Search for the share of Ga replaced by Al at which Ga2O3 (R-3c) reaches a target band gap

This section describes a search for the share of Ga replaced by Al that brings the band gap of Ga2O3 (R-3c) to 2.88 eV, with a tolerance of 0.20 eV. All runs use LDA in Quantum ESPRESSO 7.5. The geometries are those obtained from an earlier relaxation with PBE. Runs are possible at the following settings only: 0, 25, 50, 75 and 100 %.

The initial setting is 75 %, for which the calculation gives 4.48 eV.

As the value exceeds the target and the direction of change is not yet known, a further run at 25 % is carried out. It yields 2.96 eV. This result is accepted as within the tolerance, and the search is concluded.